### Selecting from crystals of space group R3m by maximum zone-centre phonon frequency without LO shift

The task is to find a crystal with a maximum zone-centre phonon frequency without LO shift of 228 cm⁻¹, within 20 cm⁻¹, among 10 crystals of space group R3m. The maximum zone-centre phonon frequency without LO shift of each candidate is computed separately with LDA in SIESTA. Earlier calculations give the following values of bulk modulus for the candidates.

| candidate | bulk modulus (GPa) |
|---|---|
| MgZnSe2 | 63.19 |
| Al2SbAs | 63.89 |
| InCdBiTe | 45.09 |
| GaInBiAs | 51.67 |
| Al2AsP | 79.77 |
| InCdAsTe | 54.83 |
| Si6SnPb | 73.11 |
| Al2PN | 117.10 |
| Zn5Hg2TeS6 | 73.11 |
| Hf2BrN2Cl | 62.69 |

For crystals of space group R3m, earlier results indicate that the maximum zone-centre phonon frequency without LO shift is mostly higher where the bulk modulus is higher. The choice of candidates follows this trend.

The first candidate is Si6SnPb. Its maximum zone-centre phonon frequency without LO shift comes out as 450 cm⁻¹. This result is too high. A crystal with a lower bulk modulus is tried next. That is InCdBiTe, with a bulk modulus of 45.09 GPa. It gives 164 cm⁻¹. The line through the two most recent results reaches the target near a bulk modulus of 51.36 GPa. We take GaInBiAs (51.67 GPa) and obtain 240 cm⁻¹. The result meets the target of 228 cm⁻¹, so this is the crystal that was looked for.